The task is to find the pressure at which the density of CuAuO (Cmme) reaches 10.927 g/cm³, within 0.030 g/cm³. We answer it with LDA calculations in VASP 6.6.1. Here the available settings are 0, 1.5, 3 and 6 GPa, and results exist for no others.

We begin at 6 GPa and obtain 11.287 g/cm³. As the value we have is too high, we use the fact that pressure raises the density to decide where to go next. This points to 3 GPa, for which the calculation gives 10.943 g/cm³. That is close enough to the target, and the search is complete after two runs.